Of 10 elemental crystals, one was sought with a longitudinal speed of sound of 4.24 km/s, within 0.03 km/s. The longitudinal speed of sound was calculated candidate by candidate, using GFN1-xTB in tblite 0.8.0.

Known from previous calculations, the mean nearest-neighbour distance of the candidates was as follows.

| candidate | structure | mean nearest-neighbour distance (Å) |
|---|---|---|
| Ir | hcp | 2.757 |
| Ag | hcp | 2.979 |
| Ge | P4_32_12 | 2.506 |
| Nb | bcc | 2.916 |
| Ag | fcc | 2.990 |
| Ru | hcp | 2.687 |
| Ge | R-3 | 2.461 |
| Ir | fcc | 2.783 |
| Pd | fcc | 2.818 |
| Ge | Ia-3 | 2.434 |

Among elemental crystals, a larger mean nearest-neighbour distance had mostly gone with a lower longitudinal speed of sound in earlier results. The search was steered by this.

Run 1 was on Ag (fcc). The longitudinal speed of sound came to 3.91 km/s. Below target, so the search went to Nb, whose mean nearest-neighbour distance of 2.916 Å is smaller. Result: 4.26 km/s. The value fell within the tolerance, so the search ended with this crystal.